We go through 11 films with (100) faces that contain oxygen one at a time, computing the band gap with PBE in CP2K, until one lands within 0.1 eV of 2.3 eV. For each candidate, the mean nearest-neighbour distance is already known from earlier calculations. The table collects these values.

| candidate | crystal structure | film | mean nearest-neighbour distance (Å) |
|---|---|---|---|
| HfTiO4(100) | I-4m2 | 5.8 Å | 1.8978 |
| HfSnO4(100) | Cmmm | 13.4 Å | 2.0358 |
| La2BiO2(100) | I4/mmm | 8.2 Å | 2.4940 |
| TaWO4(100) | Cmmm | 7.0 Å | 1.9596 |
| SiGeO4(100) | P-42_1m | 4.4 Å | 1.6829 |
| GeSnO4(100) | Cmmm | 12.9 Å | 1.9381 |
| TiO2(100) | P4_2/mnm | 9.2 Å | 1.8545 |
| ZrO2(100) | – | 7 Å, O at the surface | 2.0299 |
| Ta3W3S2O10(100) | – | 10 Å, S at the surface | 2.0453 |
| SnO2(100) | rutile | 9.7 Å | 2.0751 |
| CaHfTeO2(100) | I4mm | 3.8 Å | 2.2097 |

Within films with (100) faces that contain oxygen, earlier results show that a larger mean nearest-neighbour distance mostly means a smaller band gap. The search relies on this rule for these crystals only.

The calculation for Ta3W3S2O10(100), our first pick, gives 0.0 eV.

Below target, so a smaller mean nearest-neighbour distance is next: SiGeO4(100) (1.6829 Å) gives 3.7 eV.

A straight line through the last two results puts the target at a mean nearest-neighbour distance of about 1.8200 Å. Of the candidates left, TiO2(100) comes nearest (1.8545 Å) and gives 2.4 eV.

This crystal fits 2.3 eV, so the search closes after three runs.